### Identification of a crystal with a specified formation energy among crystals that contain tantalum

The aim is to identify which of 11 crystals that contain tantalum has a formation energy of -0.440 eV/atom, within 0.100 eV/atom. The formation energy is calculated for one candidate at a time with r2SCAN in VASP.

Earlier calculations provide the mean nearest-neighbour distance for every candidate, as shown below.

| candidate | structure | mean nearest-neighbour distance (Å) |
|---|---|---|
| Ca2TaO4 | Cmce | 2.09 |
| Ta3Nb3Si4 | Amm2 | 2.53 |
| Sr2TaInO6 | I4/m | 2.13 |
| Ta2VC3 | C2/m | 2.17 |
| TaP | rock salt | 2.52 |
| Ta8Ag2O21 | C2/m | 1.98 |
| TiTaC2 | P2/m | 2.18 |
| Ta2NbCN2 | P-6m2 | 2.24 |
| TaMo | R-3m | 2.76 |
| TaVSiC | R3m | 2.22 |
| TaNb | CsCl type | 2.86 |

The choice of candidates is guided by earlier results for crystals that contain tantalum, in which a larger mean nearest-neighbour distance mostly goes with a higher formation energy.

1. The search begins with Ta2VC3, giving -0.652 eV/atom.
2. Being below the target, the result points to a larger mean nearest-neighbour distance. For TaVSiC (mean nearest-neighbour distance 2.22 Å), the calculation gave -0.411 eV/atom.

This is within the tolerance of the target, so this crystal is the one sought, and the search was ended after two runs.